**Target lattice parameter a of Ca (fcc): scan over share of Ca replaced by Sr**

The task was to find the share of Ca replaced by Sr at which the lattice parameter a of Ca (fcc) reached 5.449 Å, within 0.020 Å. This was answered with calculations using PBEsol in VASP. Runs were limited to 0, 25, 50, 75 and 100 %, and the answer was sought among these settings only.

Starting at 75 %, the calculation returned 5.806 Å.

This came out too high, but one run alone did not show the direction, so a second run followed at 50 %, giving 5.690 Å.

The result improved but still missed the target, so the search moved further, to 25 %, giving 5.571 Å.

Going further in the same direction, we ran the calculation at 0 % and obtained 5.456 Å.

The value fell within the tolerance around the target of 5.449 Å, which ended the search.

For reference, the runs described above are given below in the order in which they were performed.

\begin{tabular}{lr}
\hline
share replaced (\%) & a (Å) \\
\hline
75 & 5.806 \\
50 & 5.690 \\
25 & 5.571 \\
0 & 5.456 \\
\hline
\end{tabular}